Question: which of 8 crystals of space group F222 has a bulk modulus of 50.18 GPa, within 4.00 GPa? The bulk modulus is calculated for one candidate at a time with PBE in the unnamed plane-wave code. Known volume per atom per candidate, taken from previous calculations:

| candidate | volume per atom (Å³) |
|---|---|
| Sc2Ta2GaAs | 18.3 |
| TiTaSi2Ge2 | 15.3 |
| ZnCdP4 | 20.9 |
| HfTiSi2Ge2 | 16.2 |
| ZnCdAs4 | 24.1 |
| ZrTiSi2Ge2 | 16.4 |
| TiNbSi2Ge2 | 15.4 |
| ZnCdSb4 | 30.6 |

For crystals of space group F222, volume per atom and bulk modulus have mostly moved in opposite directions in earlier results: a larger volume per atom, a lower bulk modulus. Candidates are picked accordingly.

First candidate: ZrTiSi2Ge2, with a bulk modulus of 122.16 GPa. Since the value is above the target, ZnCdAs4 follows, with its larger volume per atom of 24.1 Å³. It gives 40.65 GPa. Since the value is below the target, ZnCdP4 follows, with its smaller volume per atom of 20.9 Å³. It gives 51.18 GPa. This crystal meets the target within tolerance, found after three runs. End of search.